The electron affinity of SiGe (wurtzite) is to be brought to 3.172 eV, within 0.020 eV, by choosing the thickness of a hydrogen-capped film with (11-20) faces. The calculations use GPAW 26.7.0 with PBE. Calculations can be done at 5.9, 7.9, 9.9 and 11.9 Å and at no other setting.

The search begins at 5.9 Å, with a result of 2.687 eV.

A value that is too low at the outermost setting leaves a single direction open. The search therefore continues with 9.9 Å and obtains 3.054 eV.

The last change went the right way without reaching the target. Continuing to 11.9 Å gives 3.159 eV.

That meets the target: at 11.9 Å the value is 3.159 eV, after three runs.